## Finding the right biaxial strain in the (001) plane for the minimum direct gap of BaTiO3 (cubic perovskite)

In this part we want to find the biaxial strain in the (001) plane at which the minimum direct gap of BaTiO3 (cubic perovskite) reaches 1.81 eV, within 0.01 eV. To answer this we ran calculations with PBE in Quantum ESPRESSO. Our choice was restricted to the settings we could actually run, which were 0, +1, +2 and +3 %.

The run at +3 % comes out at 1.76 eV. The value from the first run, at the extreme setting, was too low. With only one direction left to go, we moved on to +1 %. This run gave 1.85 eV. A linear estimate based on the last two runs gives about +1.9 %. We ran +2 %, as close to that as possible, and obtained 1.81 eV. We stopped here, since this result is within the tolerance. In total the search took three runs.